Screening crystals that contain sulfur by effective hole mass

I searched 9 crystals that contain sulfur for an effective hole mass of 0.08 mₑ, with a tolerance of 0.01 mₑ, calculating one candidate at a time with GLLB-SC in GPAW. All geometries had been relaxed with PBEsol before I ran these calculations. I collected the minimum direct gap of the candidates from earlier calculations in this table:

\begin{tabular}{lrr}
\hline
candidate & structure & minimum direct gap (eV) \\
\hline
CuCSN & P6\_3mc & 4.12 \\
Zn2CdS3 & P3m1 & 2.85 \\
Cd6SeS5 & P3m1 & 1.91 \\
Mg3Te2S & P3m1 & 3.65 \\
MgS & rock salt & 6.36 \\
GeSnTeS & R3m & 0.37 \\
ScCuS2 & P3m1 & 2.87 \\
Zn3Te2S & I-4m2 & 1.94 \\
Zn2Be2Te2SeS & P3m1 & 2.17 \\
\hline
\end{tabular}

Earlier results for crystals that contain sulfur suggest that the effective hole mass is mostly larger when the minimum direct gap is larger. That guided my choice.

The first candidate is Mg3Te2S, and its effective hole mass comes out as 0.54 mₑ. This is too high, so a crystal with a smaller minimum direct gap is next: GeSnTeS, with 0.37 eV. It gives 0.09 mₑ. That matches 0.08 mₑ, so this is the crystal I was after, found in two runs.